### Finding the strain along [001] under uniaxial stress at which Co3Ni2Si10 (C2/m) reaches a target transverse strain

The transverse strain of Co3Ni2Si10 (C2/m) depends on the strain along [001] under uniaxial stress. Using r2SCAN in the unnamed code, we search for the setting that brings it to −0.25 %, within 0.05 %. Runs are available at -2, -1, +1 and +2 % and at no other settings.

Starting at −2 %, the value comes out as 0.48 %.

Because the current value is too high and a crystal that is stretched in one direction usually shrinks across it, the setting is moved accordingly. The run at +1 % gives −0.22 %. With −0.22 % at +1 %, the target is met.